### Determination of the share of Cu replaced by Ag giving a set lattice parameter a for Cu2O (Pn-3m)

Target: a lattice parameter a of 4.2312 Å within 0.0200 Å for Cu2O (Pn-3m). Variable: share of Cu replaced by Ag. Calculations: PET-OMAD-S, UPET. Restriction: the setting is limited to 0, 25, 75 and 100 %.

Starting at 100 %: 4.7105 Å. Since the first run already sat at an end of the range and came out too high, every remaining candidate lies on one side of it. Next: 75 %. Result: 4.6315 Å. Continuing in the same direction, to 0 %: 4.2248 Å. The result lies within the tolerance around the target 4.2312 Å. The search stops after three runs.